**AlGaIn2Sb2As2 (Cm): finding the strain along [001] under uniaxial stress that gives the wanted mean nearest-neighbour distance**

At what strain along [001] under uniaxial stress does the mean nearest-neighbour distance of AlGaIn2Sb2As2 (Cm) come to 2.5549 Å within 0.0007 Å? I determined this with PBEsol calculations in VASP. The available runs cover -1.6, -0.8, 0, +0.8 and +1.6 % and nothing in between.

At 0 % the result is 2.5584 Å. With the value too high, I used what is known from physics: stretching a crystal usually moves its atoms apart. That pointed me to -0.8 %, and the run gave 2.5549 Å. This lies close enough to the target of 2.5549 Å, and I stopped after two runs.